Which of 11 crystals of four elements has an effective hole mass of 1.00 mₑ, within 0.10 mₑ? The effective hole mass is calculated for one candidate at a time with PBE+D3(BJ) in the unnamed plane-wave code. For each candidate, the band gap is already known from previous calculations. The table below shows these values.

| candidate | band gap (eV) |
|---|---|
| LiGeH3O3 (Pna2_1) | 3.56 |
| WMo2Te3Se3 (Cm) | 0.65 |
| Sb2PI2Cl (Pmc2_1) | 0.48 |
| Bi2TeSeS (R3m) | 0.81 |
| GaB3P2N2 (Pmm2) | 0.54 |
| SrPbAsBr (Pmm2) | 0.32 |
| TiSi4Sn3S16 (I-4m2) | 0.51 |
| Al3Tl3TeSe5 (Cm) | 0.61 |
| ZnCdSn2O6 (R3) | 1.22 |
| Mo3TeSeS4 (Cm) | 0.70 |
| MgCdH4O4 (C2/m) | 2.47 |

Earlier results for crystals of four elements show that those with a larger band gap mostly have a larger effective hole mass. This trend guides the choice of the next candidate. We begin with Sb2PI2Cl, which gives 0.86 mₑ. This is too low, so a crystal with a larger band gap comes next. It is WMo2Te3Se3, with a band gap of 0.65 eV, and it gives 1.22 mₑ. The value lies above the target. A smaller band gap is called for, and TiSi4Sn3S16, at 0.51 eV, gives 1.07 mₑ. With this result the target is met within the tolerance. This crystal is the answer, and the search took three runs.